For SrZrSi2 (Amm2), the biaxial strain in the (001) plane is sought at which its Fermi velocity comes to 3.925 ×10⁵ m/s, within 0.009 ×10⁵ m/s, by means of PBEsol calculations performed with the unnamed plane-wave code. Calculations are available only at -0.5, 0, +0.5 and +1 %, so the answer can be given only in terms of these settings.

Starting at 0 %, the first run returns 3.983 ×10⁵ m/s. The value lies above the target, but one run alone cannot show which way to go, and a second run at +1 % therefore follows. It gives 3.855 ×10⁵ m/s. A linear estimate based on the last two runs puts the target near +0.45 %. Since the closest setting available is +0.5 %, the run is made there, with a result of 3.920 ×10⁵ m/s. No further calculation is required, as this result already lies within the tolerance.